One candidate at a time, calculations with SevenNet-0 in SevenNet determine the volume per atom until one of 10 crystals of three elements gives 11.030 Å³ within 0.700 Å³. The candidates and their known mean atomic masses are as follows.

| candidate | structure | mean atomic mass (u) |
|---|---|---|
| SrBi2Se6 | P-31m | 108.8 |
| BiFeO3 | R3m | 62.6 |
| Fe2PdPt | P4/mmm | 103.3 |
| Hg4Se3S | Pm | 133.9 |
| Co2Ni3Pt3 | P4mm | 109.9 |
| MgZnTe2 | P4/mmm | 86.2 |
| TaNb3N4 | C2 | 64.5 |
| BaGaSn4 | P3m1 | 113.6 |
| ZrHf3S8 | P-42m | 73.6 |
| Zr2TiN3 | P2_1/m | 45.4 |

Among crystals of three elements, a higher mean atomic mass mostly goes with a larger volume per atom, according to earlier results. The search uses this to choose candidates. The search starts with Co2Ni3Pt3, whose volume per atom comes out at 12.814 Å³. That is too high, so the next candidate has a lower mean atomic mass: SrBi2Se6, with a mean atomic mass of 108.8 u. It gives 32.736 Å³. With SrBi2Se6, the result drifts away from the target, so the rule based on the mean atomic mass does not hold here. Since the value lies above the target, the search picks Zr2TiN3, whose mean atomic mass of 45.4 u is lower. It gives 11.470 Å³. This crystal is the one the search looks for, so the search stops here.